Target: a volume per atom of 18.34 Å³, within 0.80 Å³, among 8 crystals of four elements. Each candidate is calculated in turn with PBE in VASP.

The mean atomic mass of each candidate is already known and is listed below.

| candidate | structure | mean atomic mass (u) |
|---|---|---|
| SiGeSn2O8 | Cmm2 | 38.8 |
| Y2VInO7 | Cm | 41.4 |
| SnPb3Te2S2 | P4/mmm | 132.5 |
| ZrSiSnO6 | P2 | 37.1 |
| ZnCdTeSe | Pm | 96.1 |
| Nb3VCN3 | Pmm2 | 48.0 |
| BaCr2Bi2O | P4/mmm | 112.5 |
| Ba2Ti2SO5 | Pmm2 | 48.2 |

Among crystals of four elements, a higher mean atomic mass has mostly gone with a larger volume per atom in earlier results. The choice is guided by this.

SnPb3Te2S2 is calculated first. Its volume per atom comes out as 31.06 Å³. The result is too high, so a crystal with a lower mean atomic mass is taken next: Ba2Ti2SO5, with 48.2 u. It gives 15.65 Å³. The result is too low, so a crystal with a higher mean atomic mass is taken next: ZnCdTeSe, with 96.1 u. It gives 29.56 Å³. Result of the search: no match. The mean atomic mass of the wanted crystal is bounded by the results so far and by the search rule to the range from 48.2 u to 96.1 u. The untried candidates include no crystal in this range. The closest value, 15.65 Å³, was obtained for Ba2Ti2SO5.